The aim here is to find the strain along [110] under uniaxial stress that gives NbAl3 (I4/mmm) a uniaxial stress of 5.14 GPa, within 0.60 GPa. All runs use PBE, in VASP 6.6.1. The available runs are limited to -2, -1, +1 and +2 %.

The first setting is -2 %. It gives -6.41 GPa. So far the value is too low. It is known that more stretching needs more tensile stress. The search therefore moves to -1 %, which gives -3.07 GPa.

A linear estimate from the last two runs puts the target near +1.5 %. The closest available setting is +1 %, which gives 2.82 GPa. By a linear estimate from the last two runs, the target lies at about +1.8 %. The next run is at +2 %, the closest setting. It gives 5.39 GPa. That is within the tolerance, so no further run is needed.